Matching a wanted band gap for Al4SiGeS10 (Pmn2_1) by adjusting the biaxial strain in the (001) plane

The task is to find the biaxial strain in the (001) plane that puts the band gap of Al4SiGeS10 (Pmn2_1) at 1.856 eV, with a tolerance of 0.010 eV. We calculate with PBE, using GPAW 26.7.0. The available settings are -0.8, 0, +0.8 and +1.6 %. There are no runs at any other setting.

We start at −0.8 %. That gives 2.020 eV. Too high at an extreme setting means the search can only move one way. The next run uses +0.8 % and returns 1.858 eV. That meets the target of 1.856 eV within the tolerance, which ends the search.